Question: which of the 12 crystals that contain silicon has a static permittivity of 4.21, within 1.00? I calculate the static permittivity with r2SCAN+D3(BJ)-ATM in the unnamed plane-wave code, one candidate at a time. Table of minimum direct gap for the candidates, taken from earlier calculations:

\begin{tabular}{lrr}
\hline
candidate & structure & minimum direct gap (eV) \\
\hline
HfZn2SiO6 & R3 & 4.2 \\
Cs2SiF6 & Fm-3m & 8.2 \\
Zn2SiSnO6 & R3 & 2.9 \\
Ti2SiGeO8 & I-4m2 & 3.2 \\
Sr2HfSiO6 & Fm-3m & 4.9 \\
La2Si2O7 & P2\_1/m & 5.5 \\
SiSeS & P3m1 & 1.8 \\
SiGeSn2O8 & I-4m2 & 2.6 \\
Zr2SiGeO8 & I-4m2 & 5.5 \\
Hf2SiSnO8 & I-4m2 & 4.2 \\
SiO2 & rutile & 6.6 \\
SiO2 & P3\_221 & 6.9 \\
\hline
\end{tabular}

In earlier results for crystals that contain silicon, minimum direct gaps and static permittivities mostly move in opposite directions, a larger minimum direct gap with a lower static permittivity. That guides which candidate I try. Run 1 is Ti2SiGeO8, giving 31.43. Too high, so next a crystal with a larger minimum direct gap: Cs2SiF6, at 8.2 eV. It gives 4.70. That is the one. I stop here.